### Adjusting biaxial strain in the (0001) plane to reach a target elastic constant C33 in ScGaInN3 (P3m1)

At which biaxial strain in the (0001) plane does ScGaInN3 (P3m1) have an elastic constant C33 of 366.0 GPa, to within 2.0 GPa? Calculations with PBEsol in Quantum ESPRESSO 7.5 are used to answer this. We can run the calculations at 0, +0.75, +1.5 and +2.25 %, and at no other settings.

Starting at 0 %, the calculation gives 398.2 GPa.

Starting from an end setting gave a result that is too high. The search therefore proceeds in the one direction left open, to +1.5 %, where the result is 366.8 GPa.

That is close enough to 366.0 GPa, and the search stops after two runs.